To find which of 10 lead-doped crystals has a substitution energy of 6.27 eV within 0.10 eV, calculations with PET-OMat-S in UPET were carried out candidate by candidate.

Earlier calculations have provided the distance to the site's neighbours for each candidate. These values are given below.

| candidate | crystal structure | defect | mean distance to neighbours (Å) |
|---|---|---|---|
| MgSi | P-1 | Pb-doped, cell of 36 atoms | 3.0225 |
| GaCuSe2 | I-42d | Pb-doped, −1.6% biaxial strain in the (001) plane, cell of 32 atoms | 2.8780 |
| AlGaAsN | R3m | Pb-doped, cell of 28 atoms | 2.4102 |
| Li2InPd | F-43m | Pb-doped, cell of 32 atoms | 2.8165 |
| Mg4AlSb | R-3m | Pb-doped, cell of 24 atoms | 3.1930 |
| Ba2ZrTiO6 | Fm-3m | Pb-doped, cell of 40 atoms | 2.9062 |
| Sc2AlInO6 | R3 | Pb-doped, cell of 40 atoms | 2.2677 |
| TaAs | I4_1md | Pb-doped, cell of 36 atoms | 2.7687 |
| InBP2 | R3m | Pb-doped, cell of 28 atoms | 2.5959 |
| ZnS | zinc blende | Pb-doped, cell of 32 atoms | 2.7744 |

The selection was guided by earlier results for lead-doped crystals, in which a larger distance to the site's neighbours is mostly accompanied by a lower substitution energy. A value of 1.01 eV was obtained for the first candidate, Pb-doped MgSi. A crystal with a smaller distance to the site's neighbours was needed after this low value, and Pb-doped Sc2AlInO6, at 2.2677 Å, was calculated, giving 6.28 eV. This crystal is thus the one that was looked for, and no further candidates were calculated.